## Determination of the biaxial strain in its plane at which ZnIn2S4 (single layer) attains a target film height

The aim was to find the biaxial strain in its plane for which the film height of ZnIn2S4 (single layer) equals 9.38 Å to within 0.03 Å. To this end, PBE calculations were run with GPAW. Only the settings -2.4, -1.2, 0, +1.2 and +2.4 % can be used for the runs.

The starting point was 0 %, for which 9.68 Å was found. The first value lies above the target. To establish which way to proceed, a second run was carried out at -2.4 %. The result was 9.94 Å. According to a straight line through the last two runs, the target lies at about +2.8 %. The closest setting available, +2.4 %, gave 9.39 Å. The tolerance is met, and the search is concluded with three runs in total.

A record of the runs, in the order in which they were made, is given below.

| strain (%) | height (Å) |
|---|---|
| 0 | 9.68 |
| -2.4 | 9.94 |
| 2.4 | 9.39 |